A crystal with a chosen ionisation energy among films that contain selenium

This search covers 11 films that contain selenium. The target ionisation energy is 5.21 eV, within 0.08 eV. Candidates are calculated one after the other with LDA in Quantum ESPRESSO. Before these calculations, the structures had been relaxed with PBEsol.

Table: band gap for each candidate, from earlier calculations.

\begin{tabular}{lrrr}
\hline
candidate & crystal structure & film & band gap (eV) \\
\hline
Pb3TeSeS(110) & I4mm & 9.3 Å & 0.619 \\
BaTiSe3(11-20) & P3m1 & 9.0 Å & 0.780 \\
In2Se3(110) & Imm2 & 11.6 Å & 1.066 \\
ScTlSe2(11-20) & R-3m & 7.8 Å & 1.238 \\
Zn5Se2S3(110) & – & 10 Å, Se at the surface & 1.980 \\
Zr3Se2O4(100) & – & 8 Å, Se at the surface & 1.772 \\
NaSbTeSe(11-20) & R3m & 10.6 Å & 0.776 \\
RuSe2(001) & Pa-3 & 11.9 Å & 0.440 \\
ZnSe(110) & zinc blende & 15.9 Å & 1.462 \\
Zr3Hf3Se4O8(001) & – & 8 Å, Se at the surface & 1.448 \\
Hf5Se2O8(100) & – & 12 Å, Se at the surface & 0.236 \\
\hline
\end{tabular}

For films that contain selenium, earlier results link band gap and ionisation energy. A larger band gap mostly comes with a higher ionisation energy. The choice below follows this.

Start with Zr3Hf3Se4O8(001). The run gives 6.65 eV. Above the target. Next candidate: RuSe2(001), with a smaller band gap of 0.440 eV. Result: 5.23 eV. The result is within the tolerance. This crystal is the answer. The search took two runs.